For KNbO3 (R3m), the strain along [0001] under uniaxial stress giving a band gap of 4.162 eV within 0.010 eV is sought by calculation (HSE06@PBE, GPAW). Geometries come from an earlier relaxation with PBE. The calculations can be done at -2, -1, 0, +1 and +2 % and at no other settings.

Initial setting 0 %. Result: 4.265 eV. Result too high, direction unknown from one point. Run at -1 % gives 4.211 eV. Straight-line estimate: -1.9 %. Next run at the nearest available setting, -2 %. Result 4.155 eV. The target was 4.162 eV, and this result is within tolerance. Done.